A target band gap among crystals of space group Cc

The task is to find which of 13 crystals of space group Cc has a band gap of 2.22 eV, give or take 0.08 eV. Each candidate is calculated in turn with HSE06@PBE, using GPAW. The crystal structures used here had been relaxed beforehand with a different method, PBEsol. We already know the mean atomic mass of all candidates. The table lists it.

```
candidate   mean atomic mass (u)
Zn4SiS6                     43.8
Al2S3                       30.0
Zn4SnS6                     52.1
MgSiS3                      29.7
Ge2SnC3                     50.0
Na2In2GeS6                  49.1
BaB2S4                      41.0
HfSi2N4                     41.5
GaAl3N4                     25.8
Mg4Se3S                     45.8
Zn4GeS6                     47.9
Ge2N2O                      37.9
Ga2Se3                      75.3
```

For crystals of space group Cc, earlier results suggest a useful rule: where the mean atomic mass is higher, the band gap is mostly smaller. This helps decide which candidate to try.

1. We start with Zn4GeS6. Its band gap is 2.34 eV.
2. This is too high, so the next candidate should have a higher mean atomic mass: Ge2SnC3, with 50.0 u. It gives 2.21 eV.

That result lies within the tolerance, which makes this crystal the one being sought. The search ends after two runs.